This search targets a density of 4.36 g/cm³ (within 0.07 g/cm³) among 10 crystals of space group P-4m2. I calculate candidates one by one with rev-vdW-DF2 in CP2K 2026.2. The mean atomic mass is already known for every candidate and is listed below.

```
candidate  mean atomic mass (u)
GaInSb2                   107.0
AlInP2                     50.9
SiGe3                      61.5
Al2SbP                     51.7
Zn2SeS                     60.4
ZrTi3O8                    30.2
GaInP2                     61.6
Nb3SnS8                    54.5
ZnCdTe2                   108.2
Ti3SnS8                    43.2
```

Earlier results for crystals of space group P-4m2 show that those with a higher mean atomic mass mostly have a higher density. I use this trend to guide the choice of the next candidate. The first candidate is Al2SbP, for which I obtain 3.41 g/cm³. The result falls short of the target. I therefore choose ZnCdTe2, whose mean atomic mass is higher at 108.2 u, and obtain 5.50 g/cm³. The result exceeds the target. I therefore choose GaInP2, whose mean atomic mass is lower at 61.6 u, and obtain 4.35 g/cm³. The value agrees with 4.36 g/cm³ within the tolerance, so this crystal is the answer to the search.